**Tuning the volume per atom of GaInSb2 (P-4m2) through the biaxial strain in the (001) plane**

The aim of this part of the work was to locate the biaxial strain in the (001) plane for which the volume per atom of GaInSb2 (P-4m2) equals 31.71 Å³ within a tolerance of 0.03 Å³. The calculations were carried out with PBE+D3(BJ) in VASP. Since runs are possible only at -1, -0.5, 0, +0.5 and +1 %, the answer is restricted to these values.

Starting at 0 %, we obtain 31.87 Å³.

It is known that stretching a crystal usually gives it more volume. As the current result was too high, this pointed to −0.5 % as the next setting, and the run there gave 31.71 Å³. This value lies within the tolerance, so the search was complete after two runs.